**The lattice parameter c of HfWSiC (R3m) as a function of pressure**

My aim in this section is to find the pressure at which HfWSiC (R3m) attains a lattice parameter c of 18.609 Å, to within 0.020 Å. The calculations were done with r2SCAN, using VASP. The available data are limited to the settings 0, 5, 10 and 20 GPa.

A first calculation at 10 GPa yields 18.490 Å. It is known that pressure usually shortens the lattice parameters. With the current value too low, this points me towards 5 GPa, where the result is 18.607 Å. This meets the target of 18.609 Å within the tolerance, which concludes the search.